Problem: find the biaxial strain in the (001) plane for which the density of TaNbRh6 (P4/mmm) equals 12.86 g/cm³ within a tolerance of 0.04 g/cm³. Calculations use r2SCAN in VASP. Consider only -4.5, -3, -1.5 and 0 %, since runs at any other setting are not possible here.

A first calculation at 0 % gives 12.78 g/cm³. The current result is too low. It is known that stretching a crystal usually lowers its density. The search therefore moves to -3 %, which gives 13.22 g/cm³. Since the target falls between the values at -3 % and 0 %, we try -1.5 %, which lies in between, and obtain 12.99 g/cm³. No available setting meets the tolerance. The target 12.86 g/cm³ falls between the results for -1.5 % and 0 %, which are adjacent settings. The closest result is 12.78 g/cm³, at 0 %. A straight line between the two results gives about -0.6 % for the target.

The complete sequence of runs is summarized below.

| strain (%) | density (g/cm³) |
|---|---|
| 0 | 12.78 |
| -3 | 13.22 |
| -1.5 | 12.99 |